Which biaxial strain in the (0001) plane gives Sc2GaN3 (P-3m1) a minimum direct gap of 1.942 eV, within 0.010 eV? Calculations with PBE, carried out in VASP, settle this. The accessible settings are limited to -2.25, -1.5, -0.75 and 0 %.

At 0 %, the first calculation gives 2.005 eV.

The first run used an extreme setting, and its value was too high. Only settings on one side therefore remain. The next run uses -1.5 %. It gives 1.874 eV.

Drawing a straight line through the two latest points places the target near -0.72 %. The run is made at -0.75 %, the nearest available setting, and gives 1.945 eV.

This meets the target of 1.942 eV within the tolerance. Three runs were needed in total.